Searching crystals that contain silicon for a target band gap

We search 9 crystals that contain silicon for a band gap of 3.359 eV, with a tolerance of 0.070 eV, calculating one candidate at a time with WC in ABINIT 10.8.3. The crystal structures had been relaxed with PBEsol before these calculations were carried out. The table below lists the mean atomic mass of each candidate, which is already known.

| candidate | structure | mean atomic mass (u) |
|---|---|---|
| Si4Ge2SnC | P3m1 | 49 |
| MgSiP2 | I-42d | 29 |
| MgSiN2 | I-42d | 20 |
| TiSi2C3 | P3m1 | 23 |
| NbSiC2 | P3m1 | 36 |
| MgSiAs2 | I-42d | 51 |
| Si5Sn3 | P-43m | 62 |
| CaSi2 | fluorite | 32 |
| HfSi5N8 | R-3m | 31 |

Among crystals that contain silicon, a higher mean atomic mass has mostly gone with a smaller band gap in earlier results. This helps us decide which candidate to try.

The search begins with CaSi2, for which the result is 0.000 eV. To bring the value up, we pick a crystal with a lower mean atomic mass: MgSiN2, at 20 u. This gives 3.404 eV. This is the crystal we were looking for, so the search stops here.